For LuAuGe (P6_3mc), which strain along [0001] under uniaxial stress brings the volume per atom to 20.19 Å³, give or take 0.01 Å³? We find out by running MACE-MPA-0 in MACE. Only the settings -1, -0.5, 0, +0.5 and +1 % can actually be computed here.

We start at +1 % and get 20.34 Å³. The current value is too high. From physics, stretching a crystal usually gives it more volume, so the search moves on to 0 %. The result is 20.24 Å³.

From a linear estimate, the target should lie near −0.50 %. The closest setting available is −0.5 %, giving 20.19 Å³. This is within the tolerance, and no further runs are needed.